## Searching among crystals that contain silicon for a target density

We search 10 crystals that contain silicon for one with a density of 5.824 g/cm³ to within 0.300 g/cm³. Candidates are calculated one after another using PBEsol in the unnamed code. For all candidates, the mean atomic mass is known in advance, as given in the following table.

```
candidate,mean atomic mass (u)
Ti2Si3C5 (P3m1),24.00
Ba2MgInSiGe (Cm),85.75
SiPbP2 (I-42d),74.31
Mg4SiGeO8 (F-43m),23.28
Si3GeO8 (Pmm2),23.74
CoMoSi4 (P4/mmm),44.54
Pt2Si (P-62m),139.41
Si11Pb (P3m1),43.01
ZrHfTa2Si2 (Fmm2),114.63
CaNi2Si2 (I4/mmm),42.73
```

For crystals that contain silicon, earlier results indicate that the density is mostly higher when the mean atomic mass is higher. The search makes use of this.

Starting with Si11Pb, we obtain a density of 3.357 g/cm³. Since the result is too low, the next candidate should have a higher mean atomic mass. We choose SiPbP2, with 74.31 u, and obtain 5.665 g/cm³. No further crystals need to be examined, since this one meets the target within the tolerance.